Calculations with MACE-MPA-0 in MACE serve to determine the strain along [001] under uniaxial stress at which Zr2CN (P4/mmm) reaches a volume per atom of 12.59 Å³, within 0.02 Å³. The accessible settings are limited to -3, -1.5, 0, +1.5 and +3 %, and no intermediate values can be run.

Starting at -1.5 %, the result is 12.46 Å³.

At this stage the value is too low. Given that stretching a crystal usually gives it more volume, +1.5 % is the setting to try next, and it gives 12.70 Å³.

The last two runs, joined by a straight line, put the target near +0.1 %. 0 % is the closest available setting and gives 12.58 Å³.

With 12.58 Å³, the run at 0 % meets the target. In total, three runs were made.